Calculations with r2SCAN in VASP, one candidate at a time, are to find which of 10 crystals with the Heusler structure has a lattice parameter a of 7.29 Å within 0.06 Å. Already known for each candidate is the mean atomic mass, listed as follows.

| candidate | mean atomic mass (u) |
|---|---|
| Au2PdSn | 155 |
| LaAlHg2 | 142 |
| ZrGaCo2 | 70 |
| LiSmHg2 | 140 |
| NbAlFe2 | 58 |
| FeCo2Ge | 62 |
| LiGaAg2 | 73 |
| Li2TlAg | 82 |
| LiIn2Pt | 108 |
| Al2NiAg | 55 |

In crystals with the Heusler structure, as earlier results show, the lattice parameter a mostly rises with the mean atomic mass, being larger where the mean atomic mass is higher, and the choice follows this.

The first candidate is Li2TlAg, with a lattice parameter a of 6.54 Å. This result is too low, so a crystal with a higher mean atomic mass is taken next: LaAlHg2, with a mean atomic mass of 142 u. It gives 7.31 Å. The search ends with LaAlHg2, whose value of 7.31 Å meets the target, after two runs.